Among 16 crystals that contain silicon, we look for a volume per atom of 12.2 Å³, within 0.4 Å³. Calculations with PBE+U in VASP test the candidates one after another. The mean atomic mass of each candidate is already known:

| candidate | mean atomic mass (u) |
|---|---|
| GdPt3Si (P4/nmm) | 154.12 |
| TmCrSi2O7 (Cmme) | 35.37 |
| CaVSi2O7 (Cmcm) | 23.56 |
| SrFe2SiO6 (C2) | 32.34 |
| K2CrSi3O9 (P1) | 23.90 |
| Eu2Ag3Si5 (Ibam) | 76.80 |
| Gd2Fe12Si7 (P-6) | 56.25 |
| Gd2CoSi2 (C2/m) | 85.92 |
| NaVSiO5 (C2/c) | 22.75 |
| Rb3FeSi2O7 (C2/c) | 36.95 |
| SrCoSiO4 (Pnma) | 34.09 |
| NdEu2Mn6Si6 (I4/mmm) | 63.09 |
| Eu7TaSi4 (Pmn2_1) | 113.08 |
| Li2NdEuSi3 (Cmcm) | 56.33 |
| Gd2Rh3Si5 (Ibam) | 76.37 |
| Mn3CrSiO7 (P6_3) | 29.74 |

For crystals that contain silicon, earlier results help. When the mean atomic mass is higher, the volume per atom is mostly larger as well. The choice follows this trend. First up: Gd2Fe12Si7, with a volume per atom of 13.0 Å³. Too high. We move to a lower mean atomic mass and pick Rb3FeSi2O7 (36.95 u). The result is 18.2 Å³. Rb3FeSi2O7 did not follow the trend. Its result lies further from the target. Clearly mean atomic mass is only part of the picture. The search goes on. To lower the result, the search moves to a lower mean atomic mass with NaVSiO5 (22.75 u), which gives 11.4 Å³. By a straight line through the last two points, the target needs a mean atomic mass near 24.42 u. K2CrSi3O9 is closest, at 23.90 u, and gives 14.6 Å³. That is too high. So a crystal with a lower mean atomic mass comes next: CaVSi2O7, whose mean atomic mass is 23.56 u. It gives 12.3 Å³. It meets the tolerance. This crystal is the answer, found after five runs.